The search looks among 11 crystals of three elements for one with a maximum zone-centre phonon frequency without LO shift of 562 cm⁻¹, within 20 cm⁻¹. Candidates are calculated one by one with MACE-MPA-0 in MACE.

The table lists the mean nearest-neighbour distance of each candidate from earlier calculations.

| candidate | mean nearest-neighbour distance (Å) |
|---|---|
| Si4GeC (P3m1) | 2.1509 |
| Li2ZrF6 (P-31m) | 2.0570 |
| WTeO6 (P4/mmm) | 1.9187 |
| CuAg5Sn2 (Pmm2) | 2.9218 |
| CoMoSi (P-62m) | 2.3760 |
| ZnCu5O6 (Amm2) | 1.9693 |
| Ti3CoSi4 (Pm) | 2.4322 |
| Y2InN3 (P-3m1) | 2.4149 |
| TaSiC2 (P-4m2) | 1.9473 |
| Co5Ir3Si8 (Cm) | 2.3239 |
| FeNi2Pt (P3m1) | 2.5503 |

The choice among crystals of three elements is guided by earlier results. Within crystals of three elements, a larger mean nearest-neighbour distance mostly comes with a lower maximum zone-centre phonon frequency without LO shift.

FeNi2Pt comes first and gives a maximum zone-centre phonon frequency without LO shift of 262 cm⁻¹.

This is too low, so a crystal with a smaller mean nearest-neighbour distance is next: Li2ZrF6, at 2.0570 Å. It gives 559 cm⁻¹.

This is the crystal that was looked for, and the search ends.